Objective: find the share of C replaced by N at which the density of NbC (rock salt) reaches 8.04 g/cm³, within 0.03 g/cm³. Method: PBEsol calculations in the unnamed plane-wave code. Calculations can be carried out for 0, 25, 50, 75 and 100 % only, and at no other setting.

Run 1 at 0 %: 7.91 g/cm³. The extreme setting used first gave a value below the target, so the search continues on one side only, with 50 %. The result is 8.17 g/cm³. From a straight line through the two latest results, the target falls at roughly 25 %. The closest available setting is 25 %. It yields 8.04 g/cm³. 8.04 g/cm³ at 25 % is within tolerance. The search is complete.